The aim is a transverse strain of 0.62 % (tolerance 0.06 %) for Al2PN (P3m1), to be reached by varying the strain along [1-100] under uniaxial stress. Calculations use PW91 in SIESTA. Only the settings -2.4, -1.2, +1.2 and +2.4 % are admissible for the calculations.

A first calculation at −1.2 % returns 0.31 %.

The value obtained so far is too low. It is known that a crystal that is stretched in one direction usually shrinks across it, so the search moves to −2.4 % and obtains 0.65 %. The result is close enough to the target of 0.62 %, so no further runs are needed.